## Search over share of Ni replaced by Pt for the volume per atom of FeCoNi2 (P4mm)

At which share of Ni replaced by Pt does the volume per atom of FeCoNi2 (P4mm) reach 11.718 Å³, within 0.100 Å³? Calculations with PET-OMat-S in UPET 0.3.1 answer this. Values are available at 0, 25, 50, 75 and 100 %. Other settings have no entries.

We start at 0 %. This gives 11.017 Å³. The first run used a setting at one end of the range. Its result was too low. Only settings on one side are left. The next run uses 50 % and gives 12.373 Å³.

The last two runs give a linear estimate of about 26 %. The next run is at 25 %, the nearest available setting. It gives 11.719 Å³. The result is within the tolerance, so no further run is needed.